The task is to find, among 13 crystals that contain magnesium, a crystal with a maximum zone-centre phonon frequency without LO shift of 530.23 cm⁻¹ within 10.00 cm⁻¹. We use PET-MAD-S 1.6 in UPET 0.3.1 and treat the candidates one by one. For each candidate, the volume per atom is already known from previous calculations. The table collects these values.

| candidate | structure | volume per atom (Å³) |
|---|---|---|
| Li2Mg2CS | P4mm | 15.958 |
| SrMgF4 | Pmn2_1 | 12.415 |
| MgAl2As2 | R-3m | 21.505 |
| Mg5Cd3S8 | Cmm2 | 23.652 |
| MgCd2HgTe4 | Amm2 | 34.868 |
| Li2Mg | cubic Laves | 19.901 |
| LiMgC12 | P6/mmm | 8.559 |
| Mg2Zn3BeTe6 | P3m1 | 29.158 |
| MgTe | wurtzite | 33.817 |
| Mg2Zn3Te4Se | Imm2 | 29.121 |
| MgBeCd2Te4 | P3m1 | 31.638 |
| MgPb3Se4 | R-3m | 27.205 |
| MgHgTeSe | P3m1 | 31.531 |

The choice of the next candidate follows a trend seen in earlier results for crystals that contain magnesium: a larger volume per atom mostly comes with a lower maximum zone-centre phonon frequency without LO shift.

The search starts with Mg2Zn3Te4Se. Its maximum zone-centre phonon frequency without LO shift is 314.90 cm⁻¹. This result is too low, so we turn to a crystal with a smaller volume per atom: MgAl2As2, whose volume per atom is 21.505 Å³. It gives 420.97 cm⁻¹. A straight line through the last two results puts the target at a volume per atom of about 13.660 Å³. Among the remaining candidates, SrMgF4 comes nearest (12.415 Å³), and it gives 532.55 cm⁻¹. With this crystal the search reaches its goal. It takes three runs in all.